### Which share of Se replaced by S brings the lattice parameter b of SiGeSn2Se8 (single layer) to a set value?

You vary the share of Se replaced by S for SiGeSn2Se8 (single layer) until its lattice parameter b comes to 12.489 Å within 0.030 Å. The calculations run in GPAW 26.7.0 with PBE. For this task, you pick your runs from 0, 25, 50, 75 and 100 % and from nothing else.

The first run, at 75 %, gives 12.443 Å.

The value is below the target. A single run gives no direction, so you try 25 % next and get 12.768 Å.

With the target bracketed by 25 % and 75 %, you choose 50 % between them and obtain 12.569 Å.

No setting reaches the target of 12.489 Å. The neighbouring settings 50 % and 75 % give results on either side of it, but neither lies within the tolerance. The closer one is 75 %, with 12.443 Å. A straight line between the two results crosses the target at about 66 %.